We look for the share of In replaced by Ga at which InSe (P-6m2) has a lattice parameter a of 16.7578 Å. A deviation of up to 0.0300 Å is accepted. The calculations use rev-vdW-DF2 in VASP. Runs can be carried out at 0, 12.5, 50, 87.5 and 100 % and at no other settings.

A first calculation at 100 % yields 15.9954 Å. The first run was made at a setting at one end of the range, and its value was too low, so only settings on one side remain. The next run therefore uses 50 %, which gives 16.4294 Å. By a linear estimate, the target lies at about 12 %. We take the nearest available setting, 12.5 %. The result is 16.6696 Å. The last step went the right way but not far enough. The next run is at 0 %, further on. It gives 16.7500 Å. The result falls inside the tolerance. The search is complete.